# Searching over the pressure for a wanted linear thermal expansion coefficient at 300 K of Ag (fcc)

Here we search for the pressure that gives Ag (fcc) a linear thermal expansion coefficient at 300 K of 14.34 ×10⁻⁶/K, to within 0.30 ×10⁻⁶/K. The calculations are done with PBEsol, using VASP 6.6.1. We cannot choose any setting we like here. The only ones we can run are 0, 3, 6 and 9 GPa.

The first run, at 6 GPa, gives 12.68 ×10⁻⁶/K. We are too low so far. A single run does not show which way to go, so a second run at 9 GPa is needed. It gives 11.34 ×10⁻⁶/K. A linear estimate from the last two runs puts the target at about 2.3 GPa. The nearest setting we can use is 3 GPa, which gives 14.38 ×10⁻⁶/K. This is close enough to the target of 14.34 ×10⁻⁶/K, so the search ends after three runs.